Calculations with PBEsol in GPAW 26.7.0 are used to identify which of 10 crystals that contain tellurium has a Young's modulus of 45.3 GPa, within 2.0 GPa. The candidates are treated one at a time.

The table below gives, for each candidate, the volume per atom from earlier calculations.

| candidate | structure | volume per atom (Å³) |
|---|---|---|
| RbK3Na4Te4 | P-43m | 38.94 |
| HgTe | P3_121 | 29.78 |
| LiBiTe2 | R-3m | 28.46 |
| Ga2Te5 | I4/m | 30.02 |
| Zn2CdTe2Se | I-4m2 | 27.75 |
| Ba2WTeO8 | I-4 | 16.63 |
| ZnInAgTe3 | Cm | 31.04 |
| KLiMgTe2 | I-4m2 | 30.03 |
| Ge3SnTe4 | Pm-3m | 26.94 |
| Li3GaPbTe4 | P-43m | 30.47 |

For crystals that contain tellurium, earlier results indicate that the Young's modulus is mostly lower where the volume per atom is larger. The choice of the next candidate follows this.

The first crystal calculated is Ge3SnTe4, with the result 101.0 GPa. As the value exceeds the target, the next candidate is chosen with a larger volume per atom. This is RbK3Na4Te4 (38.94 Å³), which yields 14.1 GPa. The result lies below the target. Moving to a smaller volume per atom, the next candidate is ZnInAgTe3, at 31.04 Å³, and it gives 45.7 GPa. This candidate meets the target of 45.3 GPa: ZnInAgTe3 gives 45.7 GPa. The search required three runs.